### Target minimum direct gap within a set of single layers

Which of 14 single layers has a minimum direct gap of 1.12 eV, within 0.05 eV? To answer this, candidates are calculated one after another using optB88-vdW in VASP 6.6.1. The mean nearest-neighbour distance of each candidate is known from earlier calculations and is listed below.

\begin{tabular}{lr}
\hline
candidate & mean nearest-neighbour distance (Å) \\
\hline
Sb2Te2Se & 2.984 \\
HfS2 & 2.551 \\
GeBiSbTe4 & 3.018 \\
ZrS2 & 2.574 \\
GeSb2Te4 & 2.999 \\
MoO2 & 2.040 \\
ZrAsBr & 2.707 \\
SnBiSbTe4 & 3.109 \\
SiSeS & 2.396 \\
Sc2Te2Se & 2.795 \\
Bi2Te2Se & 3.046 \\
WO2 & 2.054 \\
HfSeS & 2.595 \\
WTeSe & 2.628 \\
\hline
\end{tabular}

In earlier work on single layers, those with a larger mean nearest-neighbour distance were mostly found to have a smaller minimum direct gap. Candidates are picked with this in mind.

SiSeS is taken first, and its minimum direct gap is 1.40 eV. The result lies above the target. The next choice, HfSeS, has a larger mean nearest-neighbour distance of 2.595 Å and gives 1.59 eV. Contrary to expectation, HfSeS takes the value further from the target, which shows that the mean nearest-neighbour distance does not determine everything. The search goes on. Since the result is above the target, Sb2Te2Se is chosen next for its larger mean nearest-neighbour distance of 2.984 Å. Its result is 1.01 eV. Since the result is below the target, Sc2Te2Se is chosen next for its smaller mean nearest-neighbour distance of 2.795 Å. Its result is 1.11 eV. The result is within tolerance of the target, which identifies this as the crystal sought.